Screening gold-doped crystals by change in volume per atom

The aim is to find, among 13 gold-doped crystals, a crystal whose change in volume per atom is -0.925 % within 0.200 %. We use PBEsol in VASP and calculate one candidate at a time.

The distance to the site's neighbours of each candidate is known from previous calculations and is given in the table.

```
candidate    crystal structure                                                                 defect  mean distance to neighbours (Å)
Pd2Si             antifluorite                                             Au-doped, cell of 24 atoms                            2.504
GeSb2Te4                  R-3m                                             Au-doped, cell of 28 atoms                            2.856
Na2PdC2                  P-3m1                                             Au-doped, cell of 30 atoms                            1.975
MgSe               zinc blende                                             Au-doped, cell of 54 atoms                            2.582
NiPd2PtSi2               P-4m2                                             Au-doped, cell of 24 atoms                            2.675
Li6ZnCd                   R-3m                                             Au-doped, cell of 32 atoms                            2.891
BaNiO3                  P6_3mc                                             Au-doped, cell of 30 atoms                            2.005
GeTe                       R3m   Au-doped, −1.5% biaxial strain in the (0001) plane, cell of 32 atoms                            2.922
CdCuAgSiTe4                I-4                                             Au-doped, cell of 40 atoms                            2.718
MgCdTe2                    R3m  Au-doped, +0.75% biaxial strain in the (0001) plane, cell of 28 atoms                            2.719
ZnGa2O4                 spinel                                             Au-doped, cell of 28 atoms                            2.133
K2PtC2                   P-3m1                                             Au-doped, cell of 30 atoms                            1.974
MgCd3S4                    R3m                                             Au-doped, cell of 32 atoms                            2.473
```

Earlier work on gold-doped crystals shows that their changes in volume per atom mostly fall as their distances to the site's neighbours grow, so the distance to the site's neighbours of a candidate is a fair guide to its change in volume per atom.

For Au-doped GeTe, the first candidate, the change in volume per atom is -1.195 %.

The result is below the target. Next is Au-doped GeSb2Te4, with a smaller distance to the site's neighbours of 2.856 Å, which gives -0.976 %.

This crystal meets the target of -0.925 %, so the search stops after two runs.